Among 11 crystals that contain indium, a crystal with a mean nearest-neighbour distance within 0.020 Å of 2.580 Å is sought. Each candidate is calculated in turn with r2SCAN+D3(BJ), using the unnamed code.

For all candidates, the mean atomic mass is known in advance:

| candidate | structure | mean atomic mass (u) |
|---|---|---|
| In6Sb2As3P | P31m | 99.0 |
| GaIn5Se6 | Cm | 93.1 |
| GaIn3Se3S | P3m1 | 85.4 |
| AlIn3Se4 | P1 | 85.9 |
| In4Se3S | P3m1 | 91.0 |
| AlGa2In3P6 | P31m | 58.1 |
| Al3Ga2InP6 | P31m | 43.4 |
| ZnIn2S4 | P6_3mc | 60.5 |
| InSbSe3 | R3m | 94.7 |
| In2O3 | Pbcn | 55.5 |
| AlGaIn2N4 | I-4 | 47.8 |

For crystals that contain indium, earlier results indicate that the mean nearest-neighbour distance is mostly larger where the mean atomic mass is higher. The choice of candidates follows this. For the first candidate, In4Se3S, the mean nearest-neighbour distance comes out as 2.613 Å. This is too high, so a crystal with a lower mean atomic mass is next: GaIn3Se3S, with a mean atomic mass of 85.4 u. It gives 2.568 Å. The crystal matches the target value 2.580 Å within the tolerance, which ends the search.